## Finding the biaxial strain in the (010) plane that gives KZr2BiO6 (C2/m) a chosen volume per atom

For KZr2BiO6 (C2/m), we look for the biaxial strain in the (010) plane at which the volume per atom comes to 19.1 Å³, within 0.1 Å³. Each run is a calculation with PBE in the unnamed plane-wave code. Calculations are available only at the following settings: -0.75, 0, +0.75 and +1.5 %.

The first run, at +0.75 %, gives 18.9 Å³. The value so far is too low. Since stretching a crystal usually gives it more volume, the next setting should lie on the side this indicates, so we try +1.5 %. It gives 19.1 Å³. This is within the tolerance of the target, so the search ends here.